# Which of the crystals that contain tellurium has the wanted volume per atom?

Here the question was which of 11 crystals that contain tellurium reaches a volume per atom of 24.841 Å³, to within 0.500 Å³. The candidates were done one after another with MACE-MPA-0 in MACE 0.3.16. Before starting, we already had the mean atomic mass for all candidates, given in the following table.

```
candidate     structure  mean atomic mass (u)
Sn2TeSe          P4/mmm                   111
WMoTe2O12        P4/mmm                    45
CdHg2Te3           P3m1                   149
MnZnTe2           P-3m1                    94
SnTe2         CdI2 type                   125
PdPt3TeS3            Pm                   114
InAuTeSe            R3m                   130
Mg5Te4S             R3m                    66
Hg2Sn2TeSeS2       Pmm2                   114
Zn5Te2SeS2         Imm2                    73
ReMoTe2S2          Imm2                   100
```

Among crystals that contain tellurium, a higher mean atomic mass has mostly gone with a larger volume per atom in earlier results. I used that to guide the choice. For the first run I took Sn2TeSe, and the result is 30.254 Å³. The value is too high. Going to a lower mean atomic mass leads to MnZnTe2 at 94 u, which gives 24.546 Å³. This crystal is the answer, since its result is within the tolerance of the target.